### Matching a required effective electron mass within crystals of three elements

The task in this entry is to find, among 13 crystals of three elements, one whose effective electron mass is 1.063 mₑ within 0.040 mₑ. Each candidate is calculated separately with r2SCAN in the unnamed plane-wave code. The structures used here had been relaxed beforehand with PBEsol, not with the method of the calculations themselves.

I list the band gap of each candidate as found in earlier calculations.

```
candidate  structure  band gap (eV)
Na2Ag3Cl5       C2/m           2.35
CdPb3Te4        R-3m           0.50
SnCO4           C2/m           1.98
Zn3TeO6           R3           1.88
B2PN              Cm           2.15
ZrSn2N4           Pm           1.13
TiMnO4        Pmn2_1           1.78
GaIn6P7          R3m           0.90
ScInN2          C2/m           1.88
B6PN5           P31m           4.00
ZnPb6Se7        R-3m           0.33
Zr4SO7          Pmm2           2.08
Zr3Si3N8          R3           2.90
```

The choice is guided by a trend seen earlier for crystals of three elements. Where the band gap is larger, the effective electron mass is mostly larger as well.

1. For Zn3TeO6, the first candidate, the result is 0.258 mₑ.
2. That is too low, so I turn to a crystal with a larger band gap: Zr3Si3N8, whose band gap is 2.90 eV. It gives 1.089 mₑ.

The search is complete after two runs, since this is the crystal sought.